Crystals of three elements with a chosen minimum direct gap

This entry searches 16 crystals of three elements for one with a minimum direct gap of 0.90 eV, within 0.10 eV. Each candidate is calculated in turn with PBEsol in FLEUR MaX-R8.1. The structures used here come from an earlier relaxation with r2SCAN. The mean atomic mass of each candidate is already known and listed below.

| candidate | mean atomic mass (u) |
|---|---|
| BaSnO3 (cubic perovskite) | 60.81 |
| Sc2GaN3 (P-3m1) | 33.61 |
| Ba2NF (R-3m) | 76.92 |
| Zn4Se3S (P3m1) | 66.31 |
| HfSn3O8 (Cmmm) | 55.22 |
| LaAlO3 (cubic perovskite) | 42.78 |
| MgGeN2 (P3m1) | 31.24 |
| Ga2SiS (I-42d) | 49.90 |
| Hf2TiO6 (Immm) | 55.65 |
| Cs2Ge2O3 (R-3m) | 65.58 |
| MgZnO2 (R3m) | 30.42 |
| Al2InSb3 (Imm2) | 89.01 |
| GaBN2 (P-4m2) | 27.14 |
| La2Te2S (P-3m1) | 113.02 |
| HgPt3O6 (Cmmm) | 88.18 |
| ScCuS2 (P3m1) | 43.16 |

Among crystals of three elements, a higher mean atomic mass has mostly gone with a smaller minimum direct gap in earlier results. That is a useful guide for picking the next candidate.

1. The search starts with MgZnO2, which gives 1.63 eV.
2. That is above the target. Next comes Ga2SiS, with a higher mean atomic mass of 49.90 u, and it gives 1.34 eV.
3. From a straight line through the last two points, the target corresponds to a mean atomic mass of roughly 79.46 u. Among the remaining crystals, Ba2NF with 76.92 u comes closest. It gives 0.93 eV.

That matches 0.90 eV within the tolerance, so this crystal is the one sought, found after three runs.